### Search over biaxial strain in the (0001) plane for a target density in Ti3GeC2 (P6_3/mmc)

Calculations with PET-OMAD-S in UPET were used to determine at which biaxial strain in the (0001) plane the density of Ti3GeC2 (P6_3/mmc) comes to 5.355 g/cm³, within 0.020 g/cm³. Runs are available at -2.4, -1.2, 0, +1.2 and +2.4 % and at no other settings, which means the setting in question can only be one of these.

A first calculation at 0 % yields 5.542 g/cm³. It is known that stretching a crystal usually lowers its density. With the current value too high, this pointed the search toward +1.2 %, and the run there gave 5.450 g/cm³. Drawing a straight line through the two most recent points puts the target at roughly +2.4 %, and the run at +2.4 %, the nearest available setting, yields 5.360 g/cm³. This lies within the tolerance, so the search ends here after three runs.